Which of 10 films with (110) faces that contain ruthenium has a work function of 4.84 eV, within 0.03 eV? We calculated the work function one candidate at a time with PBE in GPAW 26.7.0. The table below lists the mean nearest-neighbour distance of each candidate, as known from earlier calculations.

| candidate | crystal structure | film | mean nearest-neighbour distance (Å) |
|---|---|---|---|
| Fe3Ru2(110) | – | 10 Å, Ru at the surface | 2.450 |
| ScTiRu2(110) | – | 9 Å, Ti at the surface | 2.611 |
| ZnRuB4(110) | Pmm2 | 4.9 Å | 1.833 |
| LiGa2Ru(110) | Heusler | 4.3 Å | 2.563 |
| ScZrRu2(110) | – | 9 Å, Zr at the surface | 2.725 |
| Co2RhRu(110) | P4/mmm | 7.4 Å | 2.501 |
| Al3Ru5Si2(110) | – | 11 Å, Si at the surface | 2.543 |
| NiCuRu(110) | I4mm | 3.7 Å | 2.413 |
| Ti2Al3Ru5(110) | – | 11 Å, Ti at the surface | 2.583 |
| Ru(110) | – | 9 Å, Ru at the surface | 2.587 |

Since films with (110) faces that contain ruthenium with a larger mean nearest-neighbour distance have mostly shown a smaller work function in earlier results, the candidates are chosen with this in mind.

We started with Al3Ru5Si2(110), which gives 4.75 eV. The result is under the target, so the next choice was Fe3Ru2(110), with its smaller mean nearest-neighbour distance of 2.450 Å. It gives 5.14 eV. Joining the last two results by a straight line suggests a mean nearest-neighbour distance of roughly 2.522 Å. The closest remaining candidate is Co2RhRu(110), at 2.501 Å, which yields 4.83 eV. The result falls within the tolerance, so this is the crystal the search was looking for.